The task is to pick, from 10 crystals that contain gallium, one with a formation energy of -0.3847 eV/atom, allowing 0.0500 eV/atom either way. The formation energy of each candidate is calculated with PBE in the unnamed code, one at a time.

Before starting, it helps to look at the mean nearest-neighbour distance of the candidates, which earlier calculations have already provided.

```
candidate           mean nearest-neighbour distance (Å)
GaIn5As3P3 (P31m)                                 2.545
GaCoAgSb (Pmn2_1)                                 2.533
HfGaN2F (P-6m2)                                   1.988
Ga3InP4 (Cm)                                      2.406
Ga4Bi3Sb (I4mm)                                   2.905
BaCaGa4 (Pmmm)                                    2.820
GaBiO3 (R3c)                                      2.026
GaAuGeTe4 (I-4)                                   2.677
Al3Ga2Sb2As3 (R3m)                                2.526
AlGa5P6 (P31m)                                    2.381
```

Among crystals that contain gallium, earlier results show that the formation energy is mostly higher when the mean nearest-neighbour distance is larger. This guided which candidate we tried.

First we calculate GaCoAgSb, which gives 0.0689 eV/atom. This is too high, so we next take a crystal with a smaller mean nearest-neighbour distance: AlGa5P6, whose mean nearest-neighbour distance is 2.381 Å. It gives -0.4583 eV/atom. A linear estimate from the last two results points to a mean nearest-neighbour distance of roughly 2.402 Å. Among the crystals not yet calculated, Ga3InP4 is nearest at 2.406 Å, and we obtain -0.3535 eV/atom. This is the crystal we were looking for, so the search ends here after three runs.